# Strain normal to the plane of Zr2HfTaMo2 (Imm2) as a function of biaxial strain in the (001) plane

This experiment determines, with PBEsol in VASP 6.6.1, the biaxial strain in the (001) plane at which Zr2HfTaMo2 (Imm2) has a strain normal to the plane within 0.3 % of -1.6 %. The available settings are limited to -3, -1.5, +1.5 and +3 %, and each run uses one of these.

First setting: +3 %. Result: -3.4 %.

At this stage the result is too low, and a crystal that is stretched in a plane usually gets thinner across it. Setting +1.5 % is therefore run next. It gives -1.7 %.

This meets the target of -1.6 % within the tolerance, and the search stops here.